### Determination of the pressure at which Al4TeSeS2 (P3m1) attains a specified density

At which pressure does the density of Al4TeSeS2 (P3m1) come to 3.32 g/cm³, to within 0.02 g/cm³? This is answered here by r2SCAN+D3(BJ) calculations using VASP 6.6.1. No settings other than 0, 1.5, 3 and 6 GPa are available for runs.

The search is begun at 0 GPa, where 3.19 g/cm³ is found. The current value being too low, the next setting is taken on the side indicated by the fact that pressure raises the density. At 3 GPa, 3.44 g/cm³ is found. On a straight line through the last two results the target lies near 1.6 GPa. This is approximated by 1.5 GPa, which gives 3.33 g/cm³. The result agrees with the target, 3.32 g/cm³, to within the tolerance. The search is therefore stopped.